A search among crystals that contain platinum for a chosen formation energy

The task is to identify, from 11 crystals that contain platinum, a crystal whose formation energy equals -0.37 eV/atom within 0.03 eV/atom. I proceed candidate by candidate, calculating the formation energy with MACE-MPA-0 in MACE 0.3.16. I begin with the volume per atom of the candidates, known from earlier calculations and given in the table below.

| candidate | structure | volume per atom (Å³) |
|---|---|---|
| Mn2Ni6Pd3Pt | Pmm2 | 12.98 |
| Pd5Pt3Ge8 | Pm | 16.61 |
| Sr4Au3PtAs4 | P6_3/mmc | 24.95 |
| Co2Pt5RuSi8 | Cm | 14.27 |
| PtTe2 | CdI2 type | 26.10 |
| Co8Pt | I4/mmm | 11.55 |
| Ti4Pt4Si3Ge | P-43m | 17.35 |
| TiNbAl2Co2Pt2 | Pmmm | 14.18 |
| SrPt2As2 | P4/nmm | 20.48 |
| Cs2PtCl6 | Fm-3m | 34.00 |
| Fe5Co3Pt2 | P4/mmm | 12.65 |

To choose among the candidates, I rely on a trend seen in earlier results for crystals that contain platinum: where the volume per atom is larger, the formation energy is mostly lower.

The first candidate is Sr4Au3PtAs4, with a formation energy of -0.95 eV/atom. As the value is too low, I went on to Co2Pt5RuSi8, whose volume per atom of 14.27 Å³ is smaller. The calculation gives -0.65 eV/atom. The result is below the target. Moving to a smaller volume per atom, I took Co8Pt, at 11.55 Å³, which gives -0.01 eV/atom. On a linear estimate, the target corresponds to a volume per atom of about 13.08 Å³. Among the candidates not yet tried, Mn2Ni6Pd3Pt is closest with 12.98 Å³. Its result is -0.09 eV/atom. Too high. The next choice is therefore TiNbAl2Co2Pt2, with a larger volume per atom of 14.18 Å³. Its result is -0.58 eV/atom. In all, I made five runs in this search. On the evidence of those runs and of the rule by which candidates were chosen, the crystal I was seeking should have a volume per atom between 12.98 Å³ and 14.18 Å³, but no candidate left untried lies in that interval. The closest value among my results was -0.58 eV/atom, obtained for TiNbAl2Co2Pt2.